The aim is to find, among 10 crystals of space group P1, one with a band gap of 3.4 eV to within 0.2 eV. Each candidate was calculated in turn with LDA in the unnamed plane-wave code. Previous calculations provide the formation energy for every candidate, listed below.

| candidate | formation energy (eV/atom) |
|---|---|
| Si3GeN4O2 | −1.6754 |
| Ba4Se3S5 | −1.5273 |
| Si3Ge9N16 | −0.6155 |
| Si2GeN4 | −1.0707 |
| Ga2BSbP2 | −0.1252 |
| Ga4B2Sb3P3 | −0.0319 |
| Nb2PtIrW2Mo2 | −0.1899 |
| FeCoPdPtB4 | −0.2685 |
| Ba4SeS7 | −1.5832 |
| Pd2AsP3 | −0.4420 |

For crystals of space group P1, earlier results show that a higher formation energy mostly goes with a smaller band gap. The choice of candidate follows this.

Starting with Ba4Se3S5, we obtain 0.9 eV. Too low. A lower formation energy should help, so Si3GeN4O2 (−1.6754 eV/atom) comes next, giving 4.3 eV. A linear estimate from the last two points suggests a formation energy near −1.6362 eV/atom. The closest remaining candidate is Ba4SeS7, at −1.5832 eV/atom, giving 1.2 eV. The search ends without a match. Judging by the results so far and the rule that guided the search, the crystal sought should have a formation energy between −1.6754 eV/atom and −1.5832 eV/atom, but none of the untried candidates falls within that range. The closest result was that of Si3GeN4O2, at 4.3 eV.